Sought: a crystal, out of 8 crystals of space group Imm2, whose transverse speed of sound is within 0.07 km/s of 1.50 km/s. Method: SevenNet-0. Program: SevenNet 0.13.0. One candidate per run.

For each candidate, the volume per atom from earlier calculations is as follows.

| candidate | volume per atom (Å³) |
|---|---|
| NbCrMoN3 | 10.265 |
| Nb2PbS | 19.365 |
| CuAuSn2 | 21.571 |
| Mg2Cu3O5 | 11.042 |
| TaMoN2 | 10.800 |
| TaVN2 | 10.157 |
| HfTiSiGeO8 | 10.261 |
| ZrNbCrN3 | 10.904 |

Among crystals of space group Imm2, a larger volume per atom mostly goes with a lower transverse speed of sound, according to earlier results. The choice of the next candidate follows this trend.

1. The search begins with ZrNbCrN3, for which the calculated transverse speed of sound is 3.02 km/s.
2. Since the result exceeds the target, the search turns to CuAuSn2, whose volume per atom is larger, at 21.571 Å³. Its result is 1.05 km/s.
3. Linear estimate from the last two points: target at a volume per atom of about 19.134 Å³. Closest remaining candidate: Nb2PbS, at 19.365 Å³. Result: 1.68 km/s.

The closest result was that of Nb2PbS, 1.68 km/s. By the computed values and the search rule, the wanted volume per atom lies between 19.365 Å³ and 21.571 Å³. The list of untried candidates contains none in this range, and the search ends here without a match.